## Pressure as a means of setting the density of AlGaIn2O6 (P-6m2)

Calculations with SevenNet-l3i5 in SevenNet are used to locate the pressure at which the density of AlGaIn2O6 (P-6m2) reaches 6.232 g/cm³ to within 0.010 g/cm³. Runs are limited to 0, 3, 6 and 9 GPa, and no intermediate settings are available.

The first run, at 0 GPa, gives 6.032 g/cm³.

Physically, pressure raises the density. As the value so far is too low, the next run was made with 3 GPa, which yields 6.135 g/cm³.

Drawing a straight line through the two most recent points gives about 5.8 GPa for the target. The closest setting we can use is 6 GPa, and it yields 6.233 g/cm³.

The target value is thus reached within the tolerance, and the search ends at this point.